Using PET-OMAD-S in UPET 0.3.1, we look for the share of Br replaced by I that brings the volume per atom of LiBr (rock salt) to 21.5 Å³, within 0.3 Å³. Here the calculation accepts only a few settings, namely 0, 25, 50, 75 and 100 %.

Our first setting is 100 %. It gives 25.7 Å³. Our first choice is the setting at one end of the range, and the result is too high. Only one side is left to search. We continue with 50 %, which gives 23.0 Å³. A linear estimate from the last two runs points to about 22 %. We run at 25 %, the closest setting we have, and get 21.5 Å³. That value lies close enough to the target, 21.5 Å³, and we stop after three runs.